Here we look for a crystal with an elastic constant C12 of 112 GPa, within 1 GPa, among 9 crystals of four elements. One candidate at a time is calculated with rVV10 using the unnamed plane-wave code.

The table below collects the formation energy for all candidates, known from earlier calculations.

| candidate | formation energy (eV/atom) |
|---|---|
| InGe2BiS5 (P3m1) | -0.471 |
| In2GeBi2Te7 (P-3m1) | -0.202 |
| Bi5PTe3Se3 (P3m1) | -0.231 |
| CaCdPF (P4/nmm) | -1.810 |
| Bi5SbTe7Se2 (P3m1) | -0.242 |
| PbBi2Te2S2 (R-3m) | -0.438 |
| ScSn2SbSe5 (P3m1) | -0.719 |
| ZnGa2SiAs4 (I-42m) | -0.248 |
| Ba2TiRuO6 (P4/mmm) | -2.683 |

Here a trend helps: among crystals of four elements, a higher formation energy mostly goes with a lower elastic constant C12, according to earlier results. This guides which candidate to try next.

We begin with ZnGa2SiAs4. Its calculated elastic constant C12 is 42 GPa. This is too low, so a crystal with a lower formation energy is taken next: Ba2TiRuO6, with -2.683 eV/atom. It gives 112 GPa. That value is close enough to the target of 112 GPa, and this crystal is the one the search was after. It took two runs.